This part of the work searches over share of Ni replaced by Pt for NiSiGe (P4/mmm) until its mean nearest-neighbour distance matches 2.405 Å to within 0.006 Å, using MACE-MPA-0 calculations in MACE. Runs are only possible at 0, 25, 62.5, 75 and 100 %.

Starting from 62.5 %, we get 2.455 Å. That is too high, and one run doesn't tell us which way to go, so we tried 75 % next. It gives 2.503 Å. The last step took us further from the target, so we tried 25 % on the opposite side. The result is 2.419 Å. Since the last step was in the right direction but too short, we pushed on to 0 %, which gives 2.405 Å. That is within the tolerance, so the search ends here after four runs.

Below is the complete list of runs, kept in the order they were made.

| share replaced (%) | mean nearest-neighbour distance (Å) |
|---|---|
| 62.5 | 2.455 |
| 75 | 2.503 |
| 25 | 2.419 |
| 0 | 2.405 |